## Locating the shear strain between [001] and [100] that gives PbTiO3 (P4mm) a chosen mean nearest-neighbour distance

For PbTiO3 (P4mm), the question is which shear strain between [001] and [100] gives a mean nearest-neighbour distance of 1.989 Å, to within 0.001 Å. It is answered with PBEsol calculations in VASP 6.6.1. Runs can be performed only at 0, +0.75, +1.5 and +2.25 %.

Starting at +1.5 % gives 1.992 Å.
As the value is too high and the direction is not yet known, the next run is at +2.25 %. It yields 1.989 Å.
The result is close enough to the target, and no further runs are needed.